**A target ionisation energy among films that contain aluminium**

Aim: among 15 films that contain aluminium, find one with an ionisation energy of 5.02 eV, within 0.06 eV. Candidates are calculated one by one with PBEsol+D3 in GPAW. Crystal structures were relaxed with PBEsol before these calculations.

Each candidate has a known band gap from earlier calculations. They are as follows.

| candidate | crystal structure | film | band gap (eV) |
|---|---|---|---|
| AlGaS3(100) | C2/m | 7.6 Å | 0.7 |
| AlGaInAs3(100) | Imm2 | 8.2 Å | 0.9 |
| AlGaAsP(010) | Pmc2_1 | 20.4 Å | 0.9 |
| Al3Sb2P(100) | Imm2 | 10.5 Å | 0.6 |
| Al2InAsP2(11-20) | P3m1 | 10.0 Å | 0.9 |
| AlGaPN(11-20) | P3m1 | 7.0 Å | 1.1 |
| Al2BAs2P(010) | – | 11 Å, P at the surface | 0.6 |
| AlAs(10-10) | – | 14 Å, As at the surface | 1.4 |
| AlGaInN3(001) | P2_1 | 9.8 Å | 1.7 |
| Al4As3P(10-10) | – | 14 Å, P at the surface | 1.5 |
| Al4SbAs3(10-10) | – | 14 Å, Sb at the surface | 0.7 |
| Al5GaN6(10-10) | P31m | 14.1 Å | 3.0 |
| AlInO3(10-10) | P6_3/mmc | 11.3 Å | 1.3 |
| Al2PN(11-20) | P3m1 | 6.9 Å | 1.5 |
| AlGaAsN(11-20) | P3m1 | 3.6 Å | 2.3 |

For films that contain aluminium, earlier results link a larger band gap with a higher ionisation energy in most cases. That trend steers the choice of candidate.

Starting with AlGaAsN(11-20), the result is 5.52 eV. Too high. The next candidate should have a smaller band gap, so Al4As3P(10-10) (1.5 eV) is tried. It gives 5.50 eV. Since the value is too high, AlGaInAs3(100) is chosen for its smaller band gap of 0.9 eV. Its result is 5.02 eV. The crystal matches the target of 5.02 eV, so no further crystals need checking.